Search among crystals that contain antimony for a given maximum zone-centre phonon frequency without LO shift

The question is which of 14 crystals that contain antimony reaches a maximum zone-centre phonon frequency without LO shift of 321.4 cm⁻¹, with a tolerance of 7.0 cm⁻¹. Candidates are calculated individually with GFN1-xTB in tblite.

For each candidate, the volume per atom from earlier calculations is given below.

\begin{tabular}{lr}
\hline
candidate & volume per atom (Å³) \\
\hline
Al5Ga2Sb2As5 (R3m) & 23.61 \\
Al2Ga5SbAs6 (R3m) & 24.02 \\
Ga3SbP4 (R3m) & 23.60 \\
Ga2In2SbAs3 (P3m1) & 26.58 \\
Ga5SbAs4 (R3m) & 25.07 \\
Ga3SbN4 (P-43m) & 13.58 \\
Al7SbAs2P4 (Cm) & 21.82 \\
In7Sb2P5 (R3m) & 28.50 \\
AlGa3SbAs3 (Cm) & 24.57 \\
Ga4SbAsP2 (Amm2) & 24.33 \\
Al3SbAs4 (P-43m) & 23.73 \\
Ga4SbAs2P (I-42m) & 24.72 \\
In4SbP3 (Cm) & 28.18 \\
Al6SbAsP4 (Pm) & 21.90 \\
\hline
\end{tabular}

The candidates are crystals that contain antimony. For such crystals that contain antimony, earlier results link a larger volume per atom with a lower maximum zone-centre phonon frequency without LO shift in most cases. The choice relies on this link. The first calculation, for Ga2In2SbAs3, yields a maximum zone-centre phonon frequency without LO shift of 249.0 cm⁻¹. Below target. Next is Al5Ga2Sb2As5, chosen for its smaller volume per atom (23.61 Å³), with the result 356.9 cm⁻¹. Joining the two most recent results by a straight line indicates a volume per atom of about 24.59 Å³. Among those left, AlGa3SbAs3 (24.57 Å³) lies nearest and gives 314.6 cm⁻¹. The result matches the target of 321.4 cm⁻¹ within the tolerance, so this crystal is the one sought.